Here the question is which of 13 crystals of space group P-6 reaches a minimum direct gap of 2.3 eV within 0.1 eV, answered by calculating one candidate at a time with PBE in the unnamed code. For reference, the table below lists the volume per atom of all candidates, taken from earlier calculations.

\begin{tabular}{lr}
\hline
candidate & volume per atom (Å³) \\
\hline
Hf3Ge3N8 & 15.00 \\
Ba3SrH6Se12N2 & 24.43 \\
CaHgGeSe3 & 32.57 \\
Sc3V3N8 & 14.66 \\
Si3Ge3N8 & 11.62 \\
Hf3Si3N8 & 13.73 \\
Ti3Sn3N8 & 15.59 \\
V3In3N8 & 15.25 \\
Ti3Si3N8 & 12.33 \\
Ge3Sn3N8 & 14.71 \\
Zr3Si3N8 & 13.86 \\
Zr3Sn3N8 & 17.39 \\
Hf3Sn3N8 & 17.21 \\
\hline
\end{tabular}

Since, for crystals of space group P-6, a larger volume per atom has mostly been found together with a smaller minimum direct gap, this trend served as a guide for the choice.

1. First in line is CaHgGeSe3, yielding 1.4 eV.
2. Since the value is below the target, the next choice is Zr3Sn3N8, whose volume per atom is smaller at 17.39 Å³. The result is 1.1 eV.
3. Against the expectation from the volume per atom, Zr3Sn3N8 moves the result away from the target, showing that other factors matter as well. Since the value is below the target, the next choice is Si3Ge3N8, whose volume per atom is smaller at 11.62 Å³. The result is 3.0 eV.
4. A linear estimate from the last two results places the target near a volume per atom of 13.75 Å³, so Hf3Si3N8, at 13.73 Å³ the closest among those left, is calculated next. It yields 2.3 eV.

Hence this crystal is the one being looked for, and no further candidates need to be examined.